Finding the biaxial strain in the (11-20) plane that gives GaCuO2 (P6_3/mmc) the wanted density

We look for the biaxial strain in the (11-20) plane that gives GaCuO2 (P6_3/mmc) a density of 6.212 g/cm³, within 0.007 g/cm³. Each run is a PET-OMAD-S calculation in UPET. The available settings are -1, -0.5, 0, +0.5 and +1 %. No other values can be used.

At 0 %, the first run gives 6.288 g/cm³.

With +1 % we get 6.212 g/cm³. We chose this setting because the last value was too high and stretching a crystal usually lowers its density. This is within the tolerance, so the search ends.